# Search over pressure for a target band gap in H4SeCN2 (Pmc2_1)

This search looks for the pressure that brings the band gap of H4SeCN2 (Pmc2_1) to 3.062 eV within 0.010 eV. All runs use SCAN in GPAW 26.7.0. The crystal structures had been relaxed with HSE06+D3 before these calculations. Runs are possible at 0, 1, 2 and 3 GPa only, so the answer has to be one of these settings.

The search begins at 0 GPa, with a result of 3.333 eV.

A value above the target came from the very first run, which used an extreme setting. Only the settings on the opposite side are left, and 1 GPa is tried next, giving 3.221 eV.

The last two runs, joined by a straight line, point to about 2.4 GPa. The run is made at 2 GPa, the nearest available setting, with a result of 3.155 eV.

Linear estimation from the last two runs gives about 3.4 GPa. At 3 GPa, the closest setting available, the result is 3.066 eV.

That result lies close enough to 3.062 eV, so no further run is needed.